This search goes through 12 crystals that contain chlorine to find one with a band gap of 8.580 eV within 0.200 eV. The calculations use GLLB-SC in GPAW 26.7.0, one crystal at a time. These calculations start from structures that had previously been relaxed with PBE+D3(BJ). Known values of the mean atomic mass for the candidates are collected in this table.

| candidate | structure | mean atomic mass (u) |
|---|---|---|
| ZrHfBr4Cl4 | P2 | 73.1 |
| YCl3 | C2/m | 48.8 |
| AuCl | P4_2/ncm | 116.2 |
| Cd3HgBr3Cl5 | Cm | 79.6 |
| ZrTiN2Cl2 | Pmm2 | 39.7 |
| ZrCl4 | P2/c | 46.6 |
| Sb2Te2ICl | P3m1 | 110.2 |
| Cd2BrCl3 | P3m1 | 68.5 |
| HfTiN2Cl2 | Pmm2 | 54.2 |
| BiSeCl | Pnma | 107.8 |
| MgCdCl4 | C2/m | 46.4 |
| CaClF | P3m1 | 31.5 |

For crystals that contain chlorine, previous results indicate that the band gap is mostly smaller where the mean atomic mass is higher. This trend is used to choose candidates.

Starting with AuCl, we obtain a band gap of 3.079 eV. To bring the value up, we go to a lower mean atomic mass. The candidate YCl3, at 48.8 u, gives 7.848 eV. A straight line through the last two results places the target at a mean atomic mass of about 38.5 u. The closest remaining candidate is ZrTiN2Cl2 (39.7 u), which gives 2.180 eV. Against expectation, the result for ZrTiN2Cl2 is further off. The mean atomic mass is only a rough guide, and the search proceeds. To bring the value up, we go to a lower mean atomic mass. The candidate CaClF, at 31.5 u, gives 8.576 eV. Since this is within the tolerance of the target, no further crystals need to be examined.